My aim in this section is to find the strain along [001] under uniaxial stress at which Si7Sn (P2_1/m) attains a uniaxial stress of 1.855 GPa, to within 0.200 GPa. The calculations were done with MACE-MPA-0, using MACE. The available data are limited to the settings -1.6, -0.8, +0.8 and +1.6 %.

The first run, at -1.6 %, gives -2.014 GPa.

The search has so far produced a value that is too low. As more stretching needs more tensile stress, the setting to try next is +0.8 %. Its result is 0.972 GPa.

A straight line through the last two runs reaches the target at about +1.51 %. The nearest available setting is +1.6 %, and there I obtain 1.925 GPa.

With this result inside the tolerance, no further runs are needed. The search took three runs.